## Search over biaxial strain in the (100) plane for the volume per atom of Ta2O5 (Pmmn)

Search over biaxial strain in the (100) plane for Ta2O5 (Pmmn). Target volume per atom: 13.79 Å³ ± 0.04 Å³. Method PBE, program VASP 6.6.1. We can compute at -2, -1, 0, +1 and +2 %, and at no setting in between.

The starting run, at 0 %, yields 14.17 Å³.

Current result: too high. Because stretching a crystal usually gives it more volume, -1 % is the setting to try next. The run gives 13.99 Å³.

Straight-line estimate: -2.1 %. Next run at -2 %, the nearest available, returns 13.81 Å³.

That meets the target of 13.79 Å³ within tolerance. Search closed after three runs.